Question: at which biaxial strain in its plane does the band gap of MoTe2 (single layer) reach 1.26 eV, within 0.02 eV? Calculations with LDA in GPAW 26.7.0 answer it. The accessible settings are limited to 0, +1, +2 and +4 %.

The first run, at +1 %, gives 1.16 eV. This is too low, and one run does not show which way to go. A second run at +4 % gives 0.92 eV. A linear estimate from the last two runs gives about -0.3 %. The next run uses the nearest setting, 0 %, and gives 1.25 eV. That is within the tolerance. The search stops here, after three runs.